Calculations with SevenNet-l3i5 in SevenNet were used to find which of 12 crystals that contain lutetium has an elastic constant C33 of 206.16 GPa, within 7.00 GPa. We calculated one candidate at a time.

The mean nearest-neighbour distance of each candidate is known from earlier calculations and is listed below.

| candidate | structure | mean nearest-neighbour distance (Å) |
|---|---|---|
| LaLuO3 | P3m1 | 2.2856 |
| LuAlGa2O6 | R3 | 1.9546 |
| Lu4Ti3O12 | R-3 | 2.0093 |
| La2LuScO6 | R3 | 2.2110 |
| Lu2GaInO6 | R3 | 2.0863 |
| Lu6AlGaO12 | R-3 | 2.0501 |
| LuGaO3 | P6_3cm | 1.9975 |
| LuTaSi2O8 | I-4m2 | 1.7238 |
| LaLuAl2O6 | P-3m1 | 1.9513 |
| Lu3GaO6 | R3 | 2.0914 |
| LuYSc2O6 | P3m1 | 2.1749 |
| Ce2LuYO6 | P3m1 | 2.3028 |

Earlier results for crystals that contain lutetium show that those with a larger mean nearest-neighbour distance mostly have a lower elastic constant C33. This trend guides the choice of candidates.

La2LuScO6 was calculated first and gave an elastic constant C33 of 147.07 GPa.

The last result fell short of the target. We therefore moved to a smaller mean nearest-neighbour distance and calculated Lu3GaO6 (2.0914 Å), obtaining 199.42 GPa.

It is therefore the crystal that was looked for. The search required two runs.